Solving for strain along [111] under uniaxial stress at a prescribed volume per atom of GaIn3As4 (P-43m)

Task: find the strain along [111] under uniaxial stress at which GaIn3As4 (P-43m) has a volume per atom of 27.572 Å³ (tolerance 0.020 Å³). Method: vdW-DF-cx, in SIESTA. Runs can be made only at -0.8, 0, +0.8 and +1.6 %.

At 0 %, the first run gives 27.675 Å³. It is known that stretching a crystal usually gives it more volume. With the value too high, the search moves to -0.8 %, which gives 27.575 Å³. The target is 27.572 Å³, and this result is within the tolerance. Total: two runs.